**A crystal with a given gap between filled and empty levels among nitrogen-doped crystals that contain oxygen**

Which of 8 nitrogen-doped crystals that contain oxygen has a gap between filled and empty levels of 0.413 eV, within 0.030 eV? The gap between filled and empty levels is calculated with PBE in SIESTA 5.4.2, one candidate at a time.

Known changes in volume per atom of the candidates, from earlier calculations:

| candidate | crystal structure | defect | change in volume (%) |
|---|---|---|---|
| InGaZnO4 | R3m | N-doped, cell of 28 atoms | 0.31 |
| Ca4P2O | I4/mmm | N-doped, cell of 35 atoms | 0.60 |
| ScInSi2O7 | C2 | N-doped, cell of 33 atoms | 0.66 |
| NaInRe2O8 | I-4 | N-doped, cell of 24 atoms | −8.64 |
| PbO2 | P4_2/mnm | N-doped, cell of 24 atoms | 1.04 |
| CdHClO | P6_3mc | N-doped, cell of 32 atoms | 0.36 |
| SiO2 | C2 | N-doped, cell of 24 atoms | 1.73 |
| SiBi12O20 | I23 | N-doped, cell of 33 atoms | 1.19 |

For nitrogen-doped crystals that contain oxygen, earlier results link a larger change in volume per atom mostly to a larger gap between filled and empty levels. The next candidate is picked accordingly.

The first run, for N-doped InGaZnO4, gives 0.000 eV. Too low, hence N-doped SiO2, with change in volume per atom 1.73 %, which is larger. It gives 0.785 eV. A straight line through the last two results puts the target at a change in volume per atom of about 1.06 %. Nearest among those left is N-doped PbO2 (1.04 %), which gives 0.061 eV. By a straight line through the last two results, the target lies at a change in volume per atom of about 1.38 %, so N-doped SiBi12O20 (1.19 %) is next: 0.424 eV. This crystal is therefore the answer, found after four runs.